To find a crystal with a Drude plasma energy of 4.05 eV within 0.10 eV among 15 crystals that contain germanium, candidates are calculated one after another with PBEsol in Quantum ESPRESSO 7.5. Earlier calculations provide the Fermi velocity of all candidates, as summarized below.

```
candidate              mean Fermi velocity (×10⁵ m/s)
TaSiGe (I4mm)                                   7.651
IrWGe2 (Heusler)                                4.970
WMoGeC (P3m1)                                   4.552
WGe2 (I4/mmm)                                   4.681
VSiGe (I4mm)                                    4.917
PtWGe2 (Heusler)                                6.613
RuWGe2 (Heusler)                                3.560
IrRuSiGe (P4mm)                                 5.012
TiTaGe2 (Pmmm)                                  3.950
PdRuGe (half-Heusler)                           4.698
PdPtGe (I-4m2)                                  9.760
Pt2Ge (I4/mmm)                                 10.391
TiMoGe (P3m1)                                   2.665
TiRu2Ge (P4/mmm)                                3.349
SiGe2 (fluorite)                               11.916
```

Earlier results for crystals that contain germanium show that those with a higher Fermi velocity mostly have a higher Drude plasma energy, and this guides the choice of candidates.

The first candidate is Pt2Ge, with a Drude plasma energy of 7.02 eV. The next candidate, IrRuSiGe, has a lower Fermi velocity of 5.012 ×10⁵ m/s, chosen because the last result was too high. Its result is 5.83 eV. Since the result exceeds the target, the next choice is TiMoGe, whose Fermi velocity of 2.665 ×10⁵ m/s is lower. It yields 3.31 eV. Following a straight line through the two latest results, the target lies at a Fermi velocity near 3.354 ×10⁵ m/s, so TiRu2Ge (3.349 ×10⁵ m/s), the nearest remaining candidate, is tried and gives 3.47 eV. The value is too low, which points to a higher Fermi velocity. The next candidate, WMoGeC at 4.552 ×10⁵ m/s, gives 4.10 eV. This crystal meets the target of 4.05 eV, so the search ends after five runs.